# Share of Te replaced by Se required for a target mean nearest-neighbour distance in HfTeS (single layer)

The target is a mean nearest-neighbour distance of 2.60 Å for HfTeS (single layer), within 0.01 Å, and the setting to be found is the share of Te replaced by Se. All runs use PBEsol in VASP. Calculations can be run only at the following settings: 0, 25, 50, 75 and 100 %.

The search begins at 0 %. The result is 2.63 Å.

The starting setting sat at the edge of what is available, and the value it produced is too high. That leaves only settings on one side. Running 50 % next gives 2.60 Å.

The value falls within the tolerance of the target, which completes the search in two runs.